This search looks for the biaxial strain in the (001) plane that gives TiAl (P4/mmm) a volume per atom of 15.65 Å³, with a tolerance of 0.05 Å³. All runs use PBEsol in the unnamed plane-wave code. The available settings are limited to -1.5, 0, +1.5 and +3 %.

A first calculation at 0 % yields 15.78 Å³. It is known that stretching a crystal usually gives it more volume. The value so far being too high, −1.5 % was chosen next and gave 15.54 Å³. No available setting meets the target of 15.65 Å³. The results for the neighbouring settings −1.5 % and 0 % bracket it, but both lie outside the tolerance. −1.5 % comes closest, at 15.54 Å³. A straight line between the two results crosses the target near −0.8 %.